One candidate at a time, the volume per atom of 10 crystals of space group Pm is calculated with PET-OMat-S+D3(BJ) in UPET until one lies within 0.400 Å³ of 29.862 Å³.

For every candidate, the known mean atomic mass is given in the following table.

<table>
<tr><th>candidate</th><th>mean atomic mass (u)</th></tr>
<tr><td>Ga2In6Se5S3</td><td>82.46</td></tr>
<tr><td>Al3InAs2P2</td><td>50.94</td></tr>
<tr><td>InBiSb6Te12</td><td>129.28</td></tr>
<tr><td>In8As5P3</td><td>86.63</td></tr>
<tr><td>Bi2Sb2Te5Se</td><td>137.85</td></tr>
<tr><td>Sr2Al3InS8</td><td>44.82</td></tr>
<tr><td>Mn2Cd4Te3Se3</td><td>98.27</td></tr>
<tr><td>Ga8Se5S3</td><td>65.55</td></tr>
<tr><td>ZrHfSi2Ge2N8</td><td>41.66</td></tr>
<tr><td>Sb4S4I3Br</td><td>89.66</td></tr>
</table>

Earlier results for crystals of space group Pm show that those with a higher mean atomic mass mostly have a larger volume per atom, and this guides the choice.

1. A first calculation, for ZrHfSi2Ge2N8, yields a volume per atom of 13.096 Å³.
2. The value lies below the target, so the search turns to a higher mean atomic mass and takes Bi2Sb2Te5Se, at 137.85 u. This gives 31.952 Å³.
3. A straight line through the last two results puts the target at a mean atomic mass of about 127.19 u. Of those left, InBiSb6Te12 comes nearest (129.28 u), and it gives 31.781 Å³.
4. This is too high, so a crystal with a lower mean atomic mass is next: Sb4S4I3Br, with 89.66 u. It gives 28.232 Å³.
5. According to a straight line through the last two points, a mean atomic mass of about 107.86 u should meet the target. The closest remaining choice, Mn2Cd4Te3Se3 at 98.27 u, gives 30.097 Å³.

The target of 29.862 Å³ is met by Mn2Cd4Te3Se3, at 30.097 Å³, after five runs.